Which of 9 crystals that contain sulfur has a minimum direct gap of 0.26 eV, within 0.05 eV? We compute the minimum direct gap one candidate at a time with PBE+D3(BJ) in VASP.

Known values of the mean atomic mass for the candidates:

| candidate | mean atomic mass (u) |
|---|---|
| ZrSn2Se5S (P3m1) | 84.0 |
| Li2H2SO (Pm) | 10.7 |
| WMoS4 (Pm) | 68.0 |
| Mo2Se3S (P-6m2) | 76.8 |
| In2S3 (P-3m1) | 65.2 |
| Sb2S3 (P-3m1) | 67.9 |
| Cd2SeS (R3m) | 84.0 |
| TiSn3Se3S5 (P3m1) | 66.8 |
| Sb4Te4SeS (Cm) | 110.8 |

For crystals that contain sulfur, earlier results mostly pair a higher mean atomic mass with a smaller minimum direct gap, and this guides the search. Starting with Li2H2SO, the minimum direct gap comes out as 3.54 eV. Since the value is too high, we pick Cd2SeS with its higher mean atomic mass (84.0 u) and obtain 0.69 eV. Above the target, hence Sb4Te4SeS next, whose mean atomic mass of 110.8 u is higher. Result: 0.26 eV. That matches 0.26 eV within tolerance, and this crystal is the one looked for, found after three runs.